The aim here is to identify, among 12 crystals of three elements, a crystal whose estimated Vickers hardness equals 6.71 GPa within 0.50 GPa. Candidates are calculated one after another with PBE in the unnamed code.

The table below lists the bulk modulus of each candidate, taken from earlier calculations.

| candidate | structure | bulk modulus (GPa) |
|---|---|---|
| GaInN2 | Cm | 142 |
| Al2GaN3 | P3m1 | 187 |
| Ga3InN4 | P3m1 | 154 |
| GaInP2 | Cm | 67 |
| Ga7Sb3P4 | R3 | 60 |
| B3PN2 | Cmc2_1 | 264 |
| Ga2SbAs | R3m | 51 |
| GeSn5N8 | I-4 | 89 |
| AlIn2N3 | P3m1 | 140 |
| GaIn4P5 | I-4m2 | 62 |
| GaIn2Sb3 | Imm2 | 39 |
| AlBP2 | P3m1 | 102 |

Earlier results for crystals of three elements show that those with a higher bulk modulus mostly have a higher estimated Vickers hardness, and this guides the choice of candidates.

The search begins with GaIn4P5, whose estimated Vickers hardness is calculated to be 5.12 GPa. To raise the result, the search moves to a higher bulk modulus, selecting GaInP2 (67 GPa). The value obtained is 5.95 GPa. The result lies below the target. A candidate with a higher bulk modulus is therefore selected, namely GeSn5N8, at 89 GPa, and its calculation yields 7.01 GPa. Accordingly, this is the crystal that was looked for, and no further candidates need be examined.